### Shear modulus among crystals of the NiAs type

The task is to find, among 10 crystals of the NiAs type, one with a shear modulus of 208 GPa, within 6 GPa. Candidates are calculated one by one with PBEsol in the unnamed code. Earlier calculations give the formation energy of each candidate:

| candidate | formation energy (eV/atom) |
|---|---|
| SiC | 0.43 |
| CuSn | −0.07 |
| AlN | −1.20 |
| NbN | −1.32 |
| TaC | −0.31 |
| ZrSi | −0.53 |
| NbCu | 0.58 |
| PdSb | −0.45 |
| SiSn | 0.32 |
| NiGe | −0.33 |

For crystals of the NiAs type, a higher formation energy mostly goes with a lower shear modulus. We use this to pick the next candidate.

1. The first candidate is SiC. Its shear modulus comes out at 179 GPa.
2. The value falls short. The choice moves to a lower formation energy: CuSn, at −0.07 eV/atom. It gives 40 GPa.
3. The result for CuSn moved away from the target. This goes against the rule of thumb. So the formation energy is not all that counts. The search goes on. Since the result is too low, the next candidate has a lower formation energy. This is NbN, with −1.32 eV/atom. Its result: 212 GPa.

The result is within the tolerance. The search ends with this crystal.